Which biaxial strain in the (10-10) plane gives ZnSiN2 (P3m1) the right minimum direct gap

So, for ZnSiN2 (P3m1): which biaxial strain in the (10-10) plane brings its minimum direct gap to 2.04 eV, to within 0.01 eV? We'll work it out with HSE06, using VASP. The structures themselves were relaxed beforehand with PBEsol. The runs are limited to -1, 0, +1 and +2 %, with nothing in between.

We start at +2 % and get 1.81 eV. Here the first run already used the outermost setting and landed too low. With only one side left to try, we take +1 %, and the result is 1.93 eV.

A linear estimate based on the last two runs says about +0.1 %. The nearest setting we have is 0 %, giving 2.04 eV. So we're within the tolerance, and that ends the search.